Screening crystals that contain zinc for a target formation energy

Goal: one of 15 crystals that contain zinc with a formation energy of −0.60 eV/atom, within 0.08 eV/atom. Candidates are calculated singly with PBEsol in VASP 6.6.1.

From earlier calculations I already have the volume per atom for every candidate:

| candidate | volume per atom (Å³) |
|---|---|
| Ba3Ta2ZnO9 (P-3m1) | 13.557 |
| K2ZnO2 (Immm) | 17.423 |
| Zn2Pb (antifluorite) | 23.084 |
| ZnTlF3 (cubic perovskite) | 13.957 |
| ZnCd7S8 (P3m1) | 24.109 |
| ScZn (CsCl type) | 18.006 |
| MgZn2S3 (C222) | 20.296 |
| HfZn2 (cubic Laves) | 15.752 |
| Zn2AlCuTe4 (Aem2) | 27.469 |
| Zn2Cd2TeSeS2 (Fmm2) | 24.785 |
| Zn2CuO3 (C2) | 11.637 |
| Na2ZnSnO4 (P1) | 11.545 |
| ZnSiSbAs (R3m) | 24.305 |
| Mg3ZnSe2S2 (Fmm2) | 23.370 |
| NbZn (P4/mmm) | 15.505 |

Earlier results for crystals that contain zinc show that those with a larger volume per atom mostly have a higher formation energy. I use this to choose the next candidate.

The search begins with Mg3ZnSe2S2. Its formation energy is −1.15 eV/atom. Below the target. A crystal with a larger volume per atom comes next, Zn2AlCuTe4 with 27.469 Å³, giving −0.34 eV/atom. Linear estimate from the last two runs: a volume per atom of about 26.153 Å³. Of those left, Zn2Cd2TeSeS2 (24.785 Å³) is nearest and gives −0.57 eV/atom. The result lies within the tolerance, so this crystal is the one sought.